**Pressure as a handle on the effective hole mass of ZrSnPb2O6 (R3m)**

Task: find the pressure at which the effective hole mass of ZrSnPb2O6 (R3m) reaches 0.681 mₑ, within 0.007 mₑ. Each trial is an LDA calculation in GPAW. Keep in mind that calculations are possible at 0, 2.5, 5 and 7.5 GPa only.

The search begins at 0 GPa, which gives 0.793 mₑ. Since the starting setting was an extreme one and its result came out too high, the search can only move in one direction. Trying 5 GPa gives 0.694 mₑ.

That moved in the right direction, though not far enough. Going further, to 7.5 GPa, gives 0.660 mₑ. Between the neighbouring settings 5 GPa and 7.5 GPa, the results bracket 0.681 mₑ, yet both miss the tolerance. Of the two, 5 GPa comes closest with 0.694 mₑ. Interpolating linearly, the target would be reached near 6.0 GPa.

Below, each run appears in the order it was made.

| pressure (GPa) | hole mass (mₑ) |
|---|---|
| 0 | 0.793 |
| 5 | 0.694 |
| 7.5 | 0.660 |